At which biaxial strain in the (001) plane does the mean nearest-neighbour distance of Zr4Co7Ge6 (Im-3m) reach 2.476 Å, within 0.002 Å? We answer this with PBEsol calculations in Quantum ESPRESSO. The choice is restricted to the settings -1.6, -0.8, 0, +0.8 and +1.6 %, since runs are possible at these values only.

A first calculation at 0 % yields 2.489 Å. It is well established that stretching a crystal usually moves its atoms apart. With the current value too high, the sensible next choice is -1.6 %, and it yields 2.461 Å. From a linear estimate based on the last two runs, the target lies at about -0.74 %. Running at -0.8 %, the nearest available setting, yields 2.475 Å. That is within the tolerance, so the search stops here.